## Search among crystals of four elements for a target volume per atom

This memo sets out a search among 12 crystals of four elements for a volume per atom of 17.8 Å³ within 0.6 Å³, calculating one candidate at a time with PBEsol in VASP.

The mean atomic mass of each candidate is already known and is listed below.

| candidate | structure | mean atomic mass (u) |
|---|---|---|
| ScIn3Cd2O8 | R-3m | 53.02 |
| BaZrAg2O4 | C2/m | 63.54 |
| SrTaNO2 | I4/mcm | 62.91 |
| NbFeIr2O8 | Imm2 | 55.10 |
| ZrTi2Pb3O9 | Cmm2 | 63.50 |
| TaMoCN | R-3m | 75.73 |
| Sn6TeSe2S3 | P2/m | 91.17 |
| Hf3Ti3Al2Ni | Amm2 | 87.97 |
| Mg2Hg2Se3S | Fmm2 | 89.85 |
| LuYAl2O6 | P4/mmm | 41.38 |
| HfSn2Pb3S9 | Cmmm | 88.40 |
| CaSc2TiO6 | Imm2 | 27.39 |

For crystals of four elements, previous results indicate that the volume per atom is mostly larger where the mean atomic mass is higher. The choice of the next candidate follows this trend.

Sn6TeSe2S3 was calculated first and gives 25.9 Å³. Being too high, this points towards a lower mean atomic mass. The candidate BaZrAg2O4, with a mean atomic mass of 63.54 u, gives 17.8 Å³. That identifies the crystal sought. The search is complete after two runs.